Tuning the Fermi velocity of Co (hcp) by pressure

Using Elk 10.4.9 with LDA, we change the pressure for Co (hcp) until its Fermi velocity lies within 0.010 ×10⁵ m/s of 3.212 ×10⁵ m/s. Before the property calculations, each structure was relaxed with PBEsol. You can run the calculation at 0, 5, 10, 15 and 20 GPa, but at no other setting.

We start at 0 GPa and obtain 3.394 ×10⁵ m/s. The first run used an end setting of the range and its result was too high, so only settings on one side remain. The next is 5 GPa, which gives 3.367 ×10⁵ m/s. The value moved toward the target without reaching it. Going further, to 10 GPa, gives 3.303 ×10⁵ m/s. From a straight line through the last two points, the target lies at about 17.1 GPa. At 15 GPa, the nearest available setting, the run gives 3.219 ×10⁵ m/s. The result is close enough to 3.212 ×10⁵ m/s, and the search ends here.